This workflow looks for the biaxial strain in the (001) plane that brings the Drude plasma energy of ScAs (rock salt) to 3.22 eV, allowing a deviation of 0.02 eV, and answers the question with PBE calculations in VASP. The geometries entering the workflow had already been relaxed using PBEsol, not the method of the property calculations. The available settings are -2.4, -1.2, 0, +1.2 and +2.4 %, and runs at any other setting are not possible.

The search begins at 0 %, where the calculation gives 3.10 eV.

Because the result is too low and one run cannot tell which way to go, -1.2 % is tried as a second setting, giving 3.21 eV. The value is close enough to the target, and the workflow ends the search at this point.